Aim: find the strain along [100] under uniaxial stress at which HfTa2C3 (I4/mmm) has a volume per atom of 11.647 Å³, within 0.010 Å³, using MACE-MPA-0 in MACE 0.3.16. Runs are possible only at -0.8, 0, +0.8 and +1.6 %.

A first run at 0 % yields 11.567 Å³. Because stretching a crystal usually gives it more volume, a value that is too low points to +0.8 % as the next setting. It gives 11.617 Å³. A straight line through the two latest runs hits the target at about +1.28 %. At +1.6 %, the nearest available setting, the result is 11.666 Å³. No setting meets the target 11.647 Å³. The neighbouring settings +0.8 % and +1.6 % bracket it without either result falling within tolerance, and +1.6 % comes closest with 11.666 Å³. Linear interpolation between them puts the target near +1.29 %.